We seek the biaxial strain in the (0001) plane at which BaSrZr2O6 (R3m) has a minimum direct gap of 5.14 eV, to within 0.02 eV, and determine it with HSE06@PBE calculations in GPAW. The geometry of each crystal comes from an earlier relaxation with PBEsol, which is a different method from the one used here. For this question the available settings are 0, +0.75, +1.5 and +2.25 %, and the answer must be drawn from among them.

The search starts at 0 %, where the calculation gives 5.20 eV.
The first run used a setting at one end of the available range, and its value came out too high. Only the settings on one side of it therefore remain, and the next is +0.75 %, which gives 5.13 eV.
That is within the tolerance, and the search stops here.
Exactly 5.14 eV would lie, by interpolation between the runs, at about +0.643 %.